The question here is which of 12 films that contain cadmium has an ionisation energy of 5.966 eV, within 0.030 eV. I calculated the ionisation energy for one candidate at a time with PBE in the unnamed code.

For each candidate, the band gap was already available from earlier calculations. These values are as follows.

```
candidate           crystal structure                   film  band gap (eV)
Cd2Hg3Te3Se2(010)                  Cm                  9.2 Å          0.839
Zn3Cd2Te2S3(11-20)                R3m                  6.3 Å          1.701
CdS(10-10)                   wurtzite                 14.6 Å          1.360
Zn6Cd2S7O(11-20)                    –  8 Å, O at the surface          1.940
CdSO4(100)                     Pmn2_1                  6.6 Å          2.907
MgZn2CdO4(110)                   Amm2                  7.7 Å          0.660
CdHgSeS(11-20)                   P3m1                  6.5 Å          1.454
Cd2Hg2Te3Se(11-20)                R3m                 11.6 Å          0.607
Li4CdP2(11-20)                   R-3m                  8.7 Å          1.056
CdSe(11-20)                 NiAs type                  8.1 Å          0.971
Zn2Cd2Te3Se(11-20)                R3m                  6.7 Å          1.505
Cd2SeS(110)                         –  9 Å, S at the surface          1.343
```

The choice was guided by earlier results for films that contain cadmium, in which a larger band gap mostly came with a higher ionisation energy.

A first calculation for Cd2SeS(110) gave 5.848 eV. With the result too low, a larger band gap was called for, and Zn2Cd2Te3Se(11-20) (1.505 eV) came next, giving 5.349 eV. Against expectation, Zn2Cd2Te3Se(11-20) moved the value away from the target, and the band gap is therefore not the whole story. With the result too low, a larger band gap was called for, and Zn6Cd2S7O(11-20) (1.940 eV) came next, giving 5.961 eV. Its value matches the target of 5.966 eV within the tolerance, so this is the crystal I was looking for.